## Finding the pressure at which Ir (fcc) reaches a target volume per atom

Calculations with MEAM in LAMMPS 22 Jul 2025 are used to find the pressure that brings the volume per atom of Ir (fcc) to 13.862 Å³, within 0.020 Å³. Calculations can be done at 0, 4, 8 and 12 GPa and at no other setting.

The first value, obtained at 0 GPa, is 14.156 Å³.

It is known that pressure lowers the volume per atom. With the current value too high, the search continues at 8 GPa, which yields 13.869 Å³. The result lies close enough to 13.862 Å³, so the search stops after two runs.